This section determines which biaxial strain in the (001) plane brings the volume per atom of Mg2Cd2Te3Se (Fmm2) to 31.000 Å³ within 0.010 Å³, using PET-OMAD-S+D3(BJ) in UPET 0.3.1. Calculations are available only at 0, +0.8, +1.6 and +2.4 %.

The search starts at 0 %, where the result is 30.805 Å³.

It is known that stretching a crystal usually gives it more volume. Given a result that is too low, the search continued with +0.8 %, which gave 30.905 Å³.

A linear estimate from the last two runs places the target near +1.56 %. The closest setting that can be used is +1.6 %, and it yields 30.997 Å³.

The value falls within the tolerance, which ends the search after three runs.